To find which of 10 crystals of three elements reaches an effective hole mass of 0.83 mₑ (within 0.04 mₑ), I calculated candidates one after the other using r2SCAN in the unnamed plane-wave code.

For each candidate, the minimum direct gap is known from previous calculations:

| candidate | minimum direct gap (eV) |
|---|---|
| Al5Sb2As3 (Imm2) | 1.1 |
| SnPb3O6 (R-3) | 1.8 |
| SrCa2O3 (Immm) | 3.4 |
| NaGaS2 (I-42d) | 3.3 |
| FeSbI (Pmn2_1) | 0.8 |
| Zr2Sn3O10 (Cmmm) | 3.1 |
| ZrSiC2 (R3m) | 1.3 |
| Cs3As5O9 (P31m) | 3.8 |
| ScInO3 (R32) | 3.8 |
| NbAlO4 (Pbcn) | 3.3 |

Earlier results for crystals of three elements show that those with a larger minimum direct gap mostly have a larger effective hole mass as well, so I used that to guide the choice.

1. Starting with Cs3As5O9, I got an effective hole mass of 1.94 mₑ.
2. To bring the value down, I chose ZrSiC2, with a smaller minimum direct gap of 1.3 eV, and it gave 0.81 mₑ.

This one fits, and the search ended after two runs.